The 11 crystals that contain gallium are searched for a band gap of 6.625 eV, within 0.200 eV, by calculating one candidate at a time with G0W0@PBE in VASP. The crystal structures were relaxed beforehand with LDA.

Each candidate's mean atomic mass is known beforehand and listed below.

\begin{tabular}{lrr}
\hline
candidate & structure & mean atomic mass (u) \\
\hline
CsGaF4 & I-4m2 & 46 \\
ScGaCu2O4 & P-3m1 & 38 \\
AlGaO3 & R-3 & 29 \\
AlGa2As3 & P3m1 & 65 \\
ScGaN2 & R-3m & 36 \\
Al2GaInO6 & R3 & 33 \\
ScAl2GaO6 & R3 & 26 \\
GaAs & zinc blende & 72 \\
Ga4AsP3 & Amm2 & 56 \\
ScGa2InO6 & P-3m1 & 40 \\
Al3GaO6 & R3 & 25 \\
\hline
\end{tabular}

Among crystals that contain gallium, those with a higher mean atomic mass have mostly had a smaller band gap in earlier results, and the choice of candidates follows this. The search starts with AlGa2As3, whose band gap comes out as 1.761 eV. Too low, hence a lower mean atomic mass. ScGaCu2O4, at 38 u, gives 2.409 eV. This is too low, so a crystal with a lower mean atomic mass comes next: Al3GaO6, with 25 u. It gives 7.804 eV. The last two results, joined by a straight line, reach the target at a mean atomic mass of about 28 u. Of the remaining crystals, AlGaO3 with 29 u is closest. It gives 6.728 eV. With the result inside the tolerance of the target, this crystal is the one sought. The search took four runs.